# Crystals that contain ruthenium screened for a target net spin moment per atom

The question addressed here is which of 14 crystals that contain ruthenium reaches a net spin moment per atom of 0.31 μB, with a tolerance of 0.05 μB. It is answered by calculating the net spin moment per atom with LAK in VASP, candidate by candidate. All structures used here were previously relaxed with PBEsol.

The table below shows the density of states near the Fermi level of each candidate, as obtained in earlier calculations.

```
candidate           structure  DOS within 0.2 eV of the Fermi level (states/eV per atom)
SrRuO3       cubic perovskite                                                      0.226
CoRu2Mo                 P-6m2                                                      0.873
MnRu2Si               Heusler                                                      0.521
BaSrRuO4                 I4mm                                                      0.199
Co2Ru2Si3Ge                Pm                                                      0.406
AlRuBi2O6                 R-3                                                      0.408
Co3Ni2Ru3                Pmm2                                                      0.918
La2AlRuO6               Fm-3m                                                      0.309
CoNi2Ru                  R-3m                                                      1.120
RuPbO3                 I4/mcm                                                      0.327
Sr2HfRuO6                I4/m                                                      0.277
CoNiPtRu                 Pmmm                                                      0.355
FeRu2Sn               Heusler                                                      0.435
RuWO5                    I4mm                                                      0.354
```

In earlier results for crystals that contain ruthenium, those with a higher density of states near the Fermi level have, for the most part, a larger net spin moment per atom. The selection of candidates takes this into account.

SrRuO3 is taken as the starting candidate, and its net spin moment per atom is found to be 0.43 μB. With the value too high, BaSrRuO4 is chosen next for its lower density of states near the Fermi level of 0.199 states/eV per atom. The calculation returns 0.29 μB. This lies within the tolerance around the target of 0.31 μB, so this crystal is the one sought. The search required two runs.